# Selecting from crystals that contain nickel by density of states near the Fermi level

Among 14 crystals that contain nickel, one with a density of states near the Fermi level of 0.52 states/eV per atom, within 0.01 states/eV per atom, is sought. The density of states near the Fermi level is obtained with PW91 in SIESTA 5.4.2, one candidate per run. The crystal structures were relaxed with PBE before these calculations.

Each candidate's mean atomic mass is known beforehand and is given in the table below.

| candidate | structure | mean atomic mass (u) |
|---|---|---|
| Co3NiSi3Ge | R3 | 49.05 |
| Co3Ni2Pd2 | R3m | 72.43 |
| Fe2Co3Ni3 | P-4m2 | 58.07 |
| La2AlGa3Ni2 | Cmmm | 78.92 |
| MnAlNiSn | F-43m | 64.83 |
| La2NiS4 | I4/mmm | 66.39 |
| Ni2SiGe | P2_1/m | 54.53 |
| MnFeNi2 | Pmmm | 57.04 |
| Ni3Sn | Fm-3m | 73.70 |
| Al5Co4Ni | P4/m | 42.93 |
| MnInNi2 | Heusler | 71.79 |
| TiZnNiCu | P4mm | 58.87 |
| TiGaNiCu | P4mm | 59.96 |
| MgZnFeNi | Pmm2 | 51.06 |

To steer the search, the trend from earlier results for crystals that contain nickel is used. Where the mean atomic mass is higher, the density of states near the Fermi level is mostly higher as well. Starting with MnInNi2, the result is 0.68 states/eV per atom. Since the value is above the target, a crystal with a lower mean atomic mass is chosen next. This is MnAlNiSn (64.83 u), which gives 0.62 states/eV per atom. Joining the two most recent results by a straight line indicates a mean atomic mass of about 53.23 u. Among those left, Ni2SiGe (54.53 u) lies nearest and gives 0.29 states/eV per atom. Fitting a straight line to the last two points gives a target mean atomic mass near 61.71 u. TiGaNiCu, with 59.96 u, is the nearest candidate left and gives 0.52 states/eV per atom. This crystal is the one that was looked for, and the search ends here.